**Strain along [001] under uniaxial stress as a control on the mean nearest-neighbour distance of Li2Se (antifluorite)**

We search for the strain along [001] under uniaxial stress that brings the mean nearest-neighbour distance of Li2Se (antifluorite) to 2.575 Å, with a tolerance of 0.001 Å. Each run uses PBEsol in Quantum ESPRESSO. The calculations can be set up for the following settings and no others: -1.6, -0.8, 0, +0.8 and +1.6 %.

The first run, at +0.8 %, gives 2.579 Å.

The value so far is too high. Since stretching a crystal usually moves its atoms apart, the next run uses -0.8 %. It gives 2.571 Å.

The last two runs define a line that meets the target near 0.00 %. Running at 0 %, the nearest setting, gives 2.575 Å.

The result lies within the tolerance, and the target of 2.575 Å is met after three runs.

Below, the runs described above are listed in the order they were made.

| strain (%) | mean nearest-neighbour distance (Å) |
|---|---|
| 0.8 | 2.579 |
| -0.8 | 2.571 |
| 0 | 2.575 |